The aim was to find, among 11 point defects in crystals that contain rhenium, a crystal with a change in volume per atom of 3.294 % within 0.100 %. Calculations used PBEsol in the unnamed plane-wave code, one candidate after another.

The candidates and their distance to the site's neighbours, taken from earlier calculations, are given below.

| candidate | crystal structure | defect | mean distance to neighbours (Å) |
|---|---|---|---|
| CrReO4 | P-43m | 3.12% N | 1.8096 |
| ReO3 | P6_322 | V-doped, +1.5% biaxial strain in the (0001) plane, cell of 24 atoms | 1.8879 |
| Re | hcp | Mo-doped, cell of 36 atoms | 2.7583 |
| ReWO6 | Pmma | Cl-doped, cell of 32 atoms | 2.4160 |
| ZrReSi | P-62m | Hf-doped, cell of 27 atoms | 2.8473 |
| Sr2VReO6 | Fm-3m | 16.7% N | 1.8535 |
| ReMoTe2S2 | Imm2 | 25% Sb | 2.6723 |
| Fe3Re | P6_3/mmc | 25% Cd | 2.5739 |
| ReW6 | C2/m | Mo-doped, cell of 28 atoms | 2.7181 |
| NaInRe2O8 | I-4 | N-doped, cell of 24 atoms | 1.7377 |
| Re3SnTe4S4 | R3m | Bi-doped, cell of 48 atoms | 2.8871 |

We guided the choice by a trend seen in earlier results for point defects in crystals that contain rhenium. Those with a larger distance to the site's neighbours mostly show a larger change in volume per atom.

Cl-doped ReWO6 was calculated first. It gives 1.592 %. The result falls short of the target. Fe3Re with 25% Cd, with its larger distance to the site's neighbours of 2.5739 Å, gives 3.347 %. This is the crystal that was sought.